# Which of the crystals of three elements reaches the wanted mean nearest-neighbour distance

Out of 8 crystals of three elements, one with a mean nearest-neighbour distance of 2.46 Å is sought, within 0.01 Å. Each candidate is calculated in turn with HSE03+SOC in the unnamed plane-wave code. The candidates and their known mean atomic masses are as follows.

\begin{tabular}{lrr}
\hline
candidate & structure & mean atomic mass (u) \\
\hline
BaTaO3 & cubic perovskite & 73.26 \\
BeCu3O4 & P-43m & 32.96 \\
Y2SeO2 & I4/mmm & 57.76 \\
Bi2SeO2 & I4/mmm & 105.79 \\
BeCu3S4 & P-43m & 40.99 \\
BeCu3Te4 & P-43m & 88.76 \\
BaNbO3 & cubic perovskite & 55.65 \\
BaScO3 & cubic perovskite & 46.06 \\
\hline
\end{tabular}

Earlier results for crystals of three elements show that those with a higher mean atomic mass mostly have a larger mean nearest-neighbour distance. This guides the choice of the next candidate.

The first calculation, for BeCu3S4, gives 2.14 Å. Since the value is too low, BaTaO3 is chosen next for its higher mean atomic mass, 73.26 u. It gives 2.21 Å. Too low. The search moves to a higher mean atomic mass and takes Bi2SeO2 (105.79 u). Its result is 2.51 Å. Too high. The search moves to a lower mean atomic mass and takes BeCu3Te4 (88.76 u). Its result is 2.46 Å. That matches the target of 2.46 Å, so this is the crystal sought. The search stops here.